To pin down the strain along [001] under uniaxial stress at which ZrTiN2 (P4/mmm) had a volume per atom of 10.67 Å³, within 0.01 Å³, a series of PBEsol runs was made in VASP. Only a fixed set of settings was available for the simulations: -1.5, -1, -0.5 and 0 %.

The search began at 0 %, which gave 10.71 Å³.

With the current value too high, the search drew on a basic fact: stretching a crystal usually gives it more volume. Following it, the next run was made at −0.5 % and gave 10.67 Å³.

This result fell within the tolerance, so no further runs were needed. In all, the search took two runs.